Finding the biaxial strain in the (0001) plane that gives FeNi3 (R-3m) the wanted Fermi velocity

We look for the biaxial strain in the (0001) plane at which FeNi3 (R-3m) has a Fermi velocity of 2.62 ×10⁵ m/s, within 0.01 ×10⁵ m/s, and run PBEsol calculations in VASP 6.6.1 to find it. Only -1.5, 0, +1.5 and +3 % are available as settings for the runs.

The first run, at 0 %, gives 2.68 ×10⁵ m/s. This is too high, and one run does not show which way to go, so we try -1.5 % next. It gives 2.75 ×10⁵ m/s. A straight line through the last two points meets the target at roughly +1.3 %. At +1.5 %, the nearest setting, we get 2.62 ×10⁵ m/s. With this result inside the tolerance, the search is complete.